Task: find the strain along [0001] under uniaxial stress at which the mean nearest-neighbour distance of WC (WC type) reaches 2.2170 Å, within 0.0020 Å. Each run calculates the mean nearest-neighbour distance with r2SCAN in the unnamed plane-wave code. Calculations can be run at -2.4, -1.2, 0, +1.2 and +2.4 % and at no other settings.

A first run at 0 % yields 2.1995 Å.

The value is too low, and stretching a crystal usually moves its atoms apart. The next setting is therefore +2.4 %, with a result of 2.2165 Å. This is within the tolerance, so the search ends.